At what share of Zn replaced by Cd does the maximum zone-centre vibration frequency of ZnS (zinc blende) reach 285.40 cm⁻¹, to within 2.00 cm⁻¹? We answer this with calculations using r2SCAN in the unnamed code. Calculations are possible at 0, 25, 50, 75 and 100 %, but not at any setting in between.

The first run, at 25 %, gives 323.65 cm⁻¹. The result is above the target. To find which way to go, we make a second run at 0 %, which gives 327.04 cm⁻¹. This was the wrong direction. A run at 50 %, on the other side, yields 308.25 cm⁻¹. We are getting closer but have not yet reached the target. A run further on, at 75 %, gives 299.08 cm⁻¹. Not far enough yet, so the next run goes further, to 100 %. The result is 286.35 cm⁻¹. This is within the tolerance, so the search stops here.